## Cd2PbTe2Se (Cm): adjusting share of Cd replaced by Hg to reach a target lattice parameter c

At which share of Cd replaced by Hg does the lattice parameter c of Cd2PbTe2Se (Cm) reach 11.17 Å, within 0.01 Å? We answer this with r2SCAN calculations in VASP. Only the settings 0, 25, 75 and 100 % are available, so the search is limited to these values.

We start at 0 % and get 11.21 Å. The value from the first run, made at the extreme setting, is too high. With only one direction left, we take 25 % next. The result is 11.17 Å. That meets the target: at 25 % the value is 11.17 Å. This took two runs.